At which strain along [010] under uniaxial stress does the mean nearest-neighbour distance of Ti2V2Si3Ge (Pm) reach 2.473 Å, within 0.001 Å? Calculations with r2SCAN in VASP answer this. Runs can be performed at -2, -1, 0, +1 and +2 % and at no other setting.

The search begins at 0 %, giving 2.459 Å.

Because stretching a crystal usually moves its atoms apart, a value that is too low calls for a move to +2 %. That setting gives 2.473 Å. The target 2.473 Å is met within the tolerance, which ends the search after two runs.